At what pressure does the change in volume per atom of Fe2PdRu (P4/mmm) reach -2.333 %, to within 0.200 %? We answer this with calculations using MACE-MPA-0 in MACE 0.3.16. Only the settings 2, 4, 6 and 8 GPa are open to calculation, and no values in between can be tried.

Starting at 8 GPa, we find -4.295 %.

An extreme setting was used first, and it produced a value below what we want. The search can only go one way from there. The next run, with 4 GPa, gives -2.274 %.

This meets the tolerance, and no further runs are needed.